For CsSb2Se4 (P-1), the aim is to find the biaxial strain in the (001) plane at which the volume per atom becomes 31.494 Å³, within 0.040 Å³. This was done with MACE-MPA-0+D3(BJ), using MACE 0.3.16. I should say that runs are possible at 0, +1, +2 and +3 % and at nothing in between.

The first run, at 0 %, gave 30.591 Å³. The value so far is too low. Since stretching a crystal usually gives it more volume, the next setting belongs on the side that corrects this, so I tried +1 %, which gives 30.884 Å³.

Going by a straight line through the last two points, the target should be reached near +3.1 %. The nearest available setting, +3 %, gave 31.480 Å³. That meets the target within the tolerance, so there was no need to go further. In all, the search used three runs.